Which thickness of a hydrogen-capped film with (110) faces gives SiGe (zinc blende) a band gap of 1.365 eV, to within 0.050 eV? This is determined by calculations with vdW-DF-cx in SIESTA. Only the settings 3.9, 5.9, 7.9 and 9.8 Å are available for runs.

The first run, at 5.9 Å, gives 1.631 eV.

Too high. To find the direction, a second run follows at 7.9 Å, giving 1.333 eV.

This matches the target within tolerance. Two runs in total.